**Selection of films with (100) faces by electron affinity**

Which of 12 films with (100) faces has an electron affinity of 4.17 eV, within 0.05 eV? The electron affinity is calculated for one candidate at a time with LDA in CP2K. The calculations use structures relaxed earlier with HSE06. The table lists the band gap of each candidate as obtained in earlier calculations.

```
candidate        crystal structure    film  band gap (eV)
AlAgHg2S4(100)               I-42m  14.4 Å            0.9
Bi2SO2(100)                   Pnnm   3.8 Å            1.4
Mg2CdSeS2(100)              Cmc2_1   6.2 Å            2.5
Cd2SiSnP4(100)                 I-4   5.8 Å            0.9
Pb3O4(100)                    Pbam   6.8 Å            1.8
GeSn4Te5(100)                   I4  19.7 Å            0.7
Zn2GaNO2(100)               Cmc2_1   4.8 Å            1.7
ZnAlNO(100)                 Pca2_1   8.2 Å            1.8
Cd3Hg2SeS4(100)              I-4m2   4.2 Å            1.5
Ga2In3P5(100)                I-4m2   6.0 Å            0.4
Zn4CdTeSe4(100)               Imm2   8.2 Å            1.4
Ag2SnSeS2(100)              Cmc2_1  18.3 Å            0.5
```

Candidates are selected according to a trend among films with (100) faces: earlier results show that a larger band gap mostly goes with a smaller electron affinity.

1. ZnAlNO(100) is taken first and gives 4.02 eV.
2. To raise the result, Zn2GaNO2(100), with a smaller band gap of 1.7 eV, is calculated next: 4.14 eV.

This crystal meets the criterion, and the search concludes after two runs.